At which strain along [0001] under uniaxial stress does the volume per atom of GaAl3N4 (P3m1) reach 10.440 Å³, within 0.009 Å³? Calculations with PET-OMAD-S+D3(BJ) in UPET answer this. Only a discrete set of settings can be examined here, namely -1.6, -0.8, 0, +0.8 and +1.6 %.

At 0 %, the starting point, the result is 10.508 Å³. It helps here to recall that stretching a crystal usually gives it more volume. The value obtained so far is too high, so the next run uses −1.6 %, on the side this indicates, and yields 10.413 Å³. A straight line through the last two runs reaches the target at about −1.15 %. The nearest setting available is −0.8 %, which gives 10.459 Å³. Neither −1.6 % nor −0.8 % gives a result within the tolerance, although the target of 10.440 Å³ lies between them and they are neighbours among the available settings. Of the two, −0.8 % is closer, at 10.459 Å³. Drawing a straight line between the two results, one reaches the target at about −1.13 %.